### Selecting from crystals of space group P-6m2 by net spin moment per atom

The goal is a net spin moment per atom of 2.330 μB, within 0.080 μB. We test 12 crystals of space group P-6m2 one by one, using r2SCAN+rVV10 in VASP. All geometries had been optimized with PBEsol before this work. The table lists the density of states near the Fermi level of each candidate, taken from earlier calculations.

```
candidate	DOS within 0.2 eV of the Fermi level (states/eV per atom)
Fe2AsCl	1.19
Fe2AsBr	1.15
Fe7Co	1.03
Fe7Ni	0.97
Co3Si2	0.63
Co4GeSn	1.01
CrWN2	0.63
Fe2AsI	1.02
GaIn2FeTe6	0.44
HfCrN2	0.31
CoCu6Pt	0.48
Co3Ge2	0.72
```

This trend holds for crystals of space group P-6m2 in earlier results: a higher density of states near the Fermi level mostly means a larger net spin moment per atom. It guides the next choice.

A first calculation, for Fe7Co, gives 2.453 μB. This is too high, so a crystal with a lower density of states near the Fermi level is next: Fe7Ni, with 0.97 states/eV per atom. It gives 2.351 μB. The target is met by Fe7Ni, at 2.351 μB. In total, we made two runs.